### A target density among crystals of two elements

We are looking for a crystal among 12 crystals of two elements whose density is 9.258 g/cm³ to within 0.400 g/cm³. The density is calculated for one candidate after another, using HSE06 in the unnamed plane-wave code. To guide the search, we can use the mean atomic mass of each candidate, which is already known and given in the table.

| candidate | structure | mean atomic mass (u) |
|---|---|---|
| Ta2S5 | Cmmm | 74.6 |
| YN | rock salt | 51.5 |
| Mn2B | I4/mcm | 40.2 |
| VPt | Pmma | 123.0 |
| Y2O3 | Pnma | 45.2 |
| Ti3Ir | Pm-3n | 84.0 |
| In2Pt | I4/mcm | 141.6 |
| Re3Si | Pm-3n | 146.7 |
| V2Pd | P4/nmm | 69.4 |
| TeO3 | R-3c | 43.9 |
| Pd5Pt3 | R-3m | 139.7 |
| NbN | NiAs type | 53.5 |

For crystals of two elements, earlier results show that the mean atomic mass and the density mostly rise together, so that a higher mean atomic mass goes with a higher density. We used this trend to pick the next candidate.

1. We begin the search with Y2O3 and obtain a density of 5.889 g/cm³.
2. That is too low. The next candidate should have a higher mean atomic mass, so we choose Ta2S5, with 74.6 u, and obtain 4.979 g/cm³.
3. The result for Ta2S5 does not fit the rule of thumb, since it lies further from the target than before. More than the mean atomic mass must play a part, so we keep searching. Since we are below the target, we look for a higher mean atomic mass. For VPt it is 123.0 u, and the result is 14.789 g/cm³.
4. If the result changes linearly with the mean atomic mass through the last two points, the target lies at about 95.7 u. We therefore take Ti3Ir, whose mean atomic mass of 84.0 u is the closest left, and get 9.014 g/cm³.

This crystal fulfils the target of 9.258 g/cm³. It is the one we were looking for, found after four runs.